**Setting the Fermi velocity of ZrMoC2 (P4/mmm) by means of biaxial strain in the (001) plane**

This section looks for the biaxial strain in the (001) plane that gives ZrMoC2 (P4/mmm) a Fermi velocity of 6.124 ×10⁵ m/s, within 0.008 ×10⁵ m/s. All runs use LDA in VASP. Before these calculations, all structures were relaxed with r2SCAN. Calculations are available only at -1.5, -0.75, 0, +0.75 and +1.5 %.

Run 1 is at +1.5 % and gives 6.053 ×10⁵ m/s. The first run used an extreme setting. Its value was too low. Only settings on one side remain. The next run uses +0.75 %. It gives 6.123 ×10⁵ m/s. The result matches the target of 6.124 ×10⁵ m/s within the tolerance. No further run is needed.